We ask at which biaxial strain in the (001) plane the minimum optical phonon frequency of Sc3InN (Pm-3m) reaches 157.86 cm⁻¹, within 0.50 cm⁻¹. PET-MAD-S 1.6 calculations in UPET answer this. Calculations are available only at -4.5, -3, -1.5 and 0 %.

The search begins at 0 %, with a result of 150.10 cm⁻¹. The search began at an end of the available settings. That result falls short of the target. The next candidate is -3 %, on the only side left. It yields 158.19 cm⁻¹. The tolerance is met, and the search ends here. An interpolation between the runs places exactly 157.86 cm⁻¹ at about -2.88 %.